We want the biaxial strain in the (0001) plane at which ZnS (wurtzite) has a mean nearest-neighbour distance of 2.351 Å, to within 0.001 Å. The runs below use PBE in VASP 6.6.1. Only the settings -1.5, -1, -0.5 and 0 % can be used here, so any value in between has to be judged from these runs.

Starting at 0 %, we obtain 2.357 Å. The current value is too high, and stretching a crystal usually moves its atoms apart. This points to -0.5 % as the next setting. The run gives 2.351 Å. This is acceptably close to the target of 2.351 Å, so the search is complete.